Finding the biaxial strain in the (0001) plane that gives CdPbTeSe (R3m) a wanted volume per atom

Calculations with PBE in VASP are used to determine the biaxial strain in the (0001) plane at which the volume per atom of CdPbTeSe (R3m) comes to 28.85 Å³, within a tolerance of 0.02 Å³. The settings available for the runs are limited to -1.5, -1, -0.5 and 0 %.

The first run, at 0 %, gives 29.25 Å³. The result up to this point is too high. It is known that stretching a crystal usually gives it more volume, so the setting has to be shifted accordingly, and with -1 % the calculation gives 28.98 Å³. A linear estimate from the last two runs places the target at roughly -1.48 %, so the next run is at the nearest available setting, -1.5 %. It gives 28.85 Å³. This meets the target of 28.85 Å³ within the tolerance, and so the search is finished.